For Zn5HgSe6 (Pm), the biaxial strain in the (001) plane is sought at which its volume per atom comes to 23.12 Å³, within 0.05 Å³, by means of PBEsol calculations performed with VASP 6.6.1. Calculations are available only at -1, 0, +1 and +2 %, so the answer can be given only in terms of these settings.

The first run, at 0 %, gives 23.41 Å³.

The value obtained so far is too high, and since stretching a crystal usually gives it more volume, the next run was placed at -1 %, which gave 23.10 Å³.

This lies within the tolerance of the target, and the search therefore ends here.

Interpolation between the calculated points places the setting for exactly 23.12 Å³ at about -0.94 %.